**Finding the wanted volume per atom among crystals of three elements**

You want to know which of 11 crystals of three elements comes to a volume per atom of 16.6 Å³, give or take 0.7 Å³. I work through them one at a time with SevenNet-l3i5 in SevenNet 0.13.0. Here is the known mean atomic mass of every candidate.

| candidate | mean atomic mass (u) |
|---|---|
| SiCO4 (F-43m) | 17.35 |
| HfNiGe (half-Heusler) | 103.27 |
| Ti2InN (R3m) | 56.14 |
| ZnSiN2 (Pna2_1) | 30.37 |
| Mg2SnO3 (Immm) | 35.89 |
| Mg3Zn2O5 (C2/m) | 28.37 |
| Al3CoCu2 (Fmm2) | 44.50 |
| La9Pd4Pt2 (P1) | 137.74 |
| BaVBi2 (I4/mmm) | 151.56 |
| Ir3RuO8 (Cmmm) | 67.14 |
| MgSeO4 (Cmcm) | 27.88 |

The choice follows a trend from earlier results for crystals of three elements: a higher mean atomic mass mostly comes with a larger volume per atom.

The first candidate is BaVBi2, with a volume per atom of 33.2 Å³. That is too high, so I take a crystal with a lower mean atomic mass next: Al3CoCu2, whose mean atomic mass is 44.50 u. It gives 13.4 Å³. Going by a straight line through the last two results, the target lies near a mean atomic mass of 61.80 u. The closest remaining candidate is Ir3RuO8, at 67.14 u, which gives 11.0 Å³. With Ir3RuO8, the result gets worse instead of better, so the mean atomic mass does not settle everything. Since the result lies below the target, I pick HfNiGe, whose mean atomic mass is higher at 103.27 u. It gives 17.0 Å³. This meets the target 16.6 Å³ within the tolerance, and the search ends with this crystal.